**Tuning the biaxial strain in the (001) plane to reach a chosen mean nearest-neighbour distance for AlSb (zinc blende)**

The exercise asked at which biaxial strain in the (001) plane the mean nearest-neighbour distance of AlSb (zinc blende) reached 2.6757 Å, within 0.0020 Å. Calculations with PBE in GPAW were used to answer it. Only -3.6, -2.4, -1.2 and 0 % were open to calculation, so the answer had to be chosen from among these values.

Starting at -2.4 %, we found 2.6700 Å.

At this stage the value was too low. It is known that stretching a crystal usually moves its atoms apart. The search therefore continued with 0 %, and the result was 2.6926 Å.

With the target between the values at -2.4 % and 0 %, the next setting was -1.2 %, in between. It gave 2.6812 Å.

Between -2.4 % and -1.2 % there were no further settings to try. The target, 2.6757 Å, lay between their results, and both missed it by more than the tolerance. The closest result was 2.6812 Å, from -1.2 %. A linear interpolation reached the target at about -1.8 %.